**Screening the band gap of crystals of four elements**

The search covers 13 crystals of four elements, looking for a band gap of 2.769 eV with a tolerance of 0.200 eV. Each candidate is calculated separately with PBEsol in CP2K.

The following table collects the formation energy of each candidate from earlier calculations.

| candidate | structure | formation energy (eV/atom) |
|---|---|---|
| Ni2BiAsP2 | P2_1 | -0.176 |
| YAl2GaO6 | R3 | -2.848 |
| CoNiPbS4 | Cm | -0.290 |
| ZnSiSbAs | I2_12_12_1 | 0.002 |
| TaWMo3N5 | P3m1 | -0.667 |
| WSi3Pb3O12 | R3 | -2.129 |
| BaNbAg2Sb4 | P4mm | -0.169 |
| BaZr2PbO6 | I-42m | -2.973 |
| ZrSiN2O | Cm | -1.805 |
| Ba2CuAgO3 | Cm | -1.570 |
| ZrTi2WC4 | R-3m | -0.714 |
| Sr2MgSO6 | Fm-3m | -2.229 |
| Li2TaNbO6 | C2/c | -2.677 |

The choice is guided by earlier results for crystals of four elements: in these, a higher formation energy mostly comes with a smaller band gap.

The first candidate is TaWMo3N5, with a band gap of 0.000 eV.

Since the result falls short of the target, the next choice is Li2TaNbO6, whose formation energy of -2.677 eV/atom is lower. It yields 3.796 eV.

Joining the last two points by a straight line gives about -2.133 eV/atom as the formation energy for the target. Among those left, WSi3Pb3O12 at -2.129 eV/atom is nearest, with a result of 3.849 eV.

The result for WSi3Pb3O12 moved away from the target, against the rule of thumb, so the formation energy is not all that matters. The search continues. Since the result exceeds the target, the next choice is Ba2CuAgO3, whose formation energy of -1.570 eV/atom is higher. It yields 1.462 eV.

The last two results, taken along a straight line, suggest a formation energy of roughly -1.876 eV/atom. Among the candidates left, ZrSiN2O with -1.805 eV/atom is the closest match and gives 2.764 eV.

This is the crystal that matches 2.769 eV, found after five runs.